Aim: the biaxial strain in the (001) plane that brings the volume per atom of Fe8Co5Ni3 (P2/m) to 11.416 Å³, within 0.020 Å³. Method: PBE in VASP. I can run the calculations only at the following settings: -1.6, -0.8, 0, +0.8 and +1.6 %.

The first run, at 0 %, gives 11.482 Å³.

The result so far is too high. Since stretching a crystal usually gives it more volume, I move to −1.6 %, which gives 11.350 Å³.

A straight line through the last two runs reaches the target at about −0.80 %. The nearest available setting is −0.8 %, which gives 11.406 Å³.

The result lies within the tolerance. I end the search after three runs.

All runs described so far are summarized below in the order in which I carried them out.

```
strain (%),volume per atom (Å³)
0,11.482
-1.6,11.350
-0.8,11.406
```